# Adjusting the minimum direct gap of Sr2HfTiO6 (P4/mmm) by pressure

The question for Sr2HfTiO6 (P4/mmm) is at which pressure its minimum direct gap reaches 2.669 eV, within 0.007 eV. We answer it with PBEsol calculations in Quantum ESPRESSO 7.5. We cannot choose the setting freely, because runs are possible only at 0, 3, 6, 9 and 12 GPa.

The search begins at 0 GPa, where the value is 2.590 eV.

Since the first run, made at the end of the range, gave a value that was too low, every setting that could raise it lies on the same side. We take 3 GPa next and find 2.631 eV.

Drawing a straight line through the last two results, we expect the target near 5.8 GPa. We run the closest available setting, 6 GPa, and obtain 2.668 eV.

The result therefore meets the target of 2.669 eV within the tolerance, and we end the search.